A search by electron affinity among films with (11-20) faces

Target: an electron affinity of 4.004 eV, within 0.100 eV. Candidates: 14 films with (11-20) faces. Method: SCAN in VASP, one calculation at a time. The crystal structures were relaxed beforehand with a different method, PBE. We start from known values. Earlier calculations give the following band gap for the candidates:

\begin{tabular}{lrrr}
\hline
candidate & crystal structure & film & band gap (eV) \\
\hline
Mg2ZnCdO4(11-20) & P3m1 & 5.1 Å & 2.0 \\
ScGaN2(11-20) & P3m1 & 8.5 Å & 2.1 \\
Mg2PBr(11-20) & R3m & 12.7 Å & 1.4 \\
Al2PN(11-20) & P3m1 & 5.2 Å & 1.8 \\
Al2AsP(11-20) & R3m & 4.0 Å & 2.4 \\
LaCuSO(11-20) & P-6m2 & 8.0 Å & 2.0 \\
CsNaCl2(11-20) & R-3m & 11.1 Å & 4.9 \\
CdHgTeSe(11-20) & R3m & 9.1 Å & 1.1 \\
SiC2(11-20) & P3m1 & 8.8 Å & 0.2 \\
CdSiN2(11-20) & R3m & 9.5 Å & 0.5 \\
GaInSb2(11-20) & P3m1 & 4.5 Å & 1.4 \\
AlGa2As3(11-20) & P3m1 & 10.2 Å & 1.0 \\
Al2In3As4P(11-20) & R3m & 6.3 Å & 0.7 \\
Sc3AlN4(11-20) & R-3m & 6.3 Å & 1.5 \\
\hline
\end{tabular}

For films with (11-20) faces, a larger band gap mostly goes with a smaller electron affinity. We use this to pick the next candidate.

CdHgTeSe(11-20) is calculated first. It gives 4.392 eV. The result is above the target. So the next pick is Sc3AlN4(11-20), with a larger band gap of 1.5 eV. It gives 2.341 eV. Since the result is too low, the next candidate has a smaller band gap. This is Mg2PBr(11-20), with 1.4 eV. Its result: 3.949 eV. This is the crystal that was sought.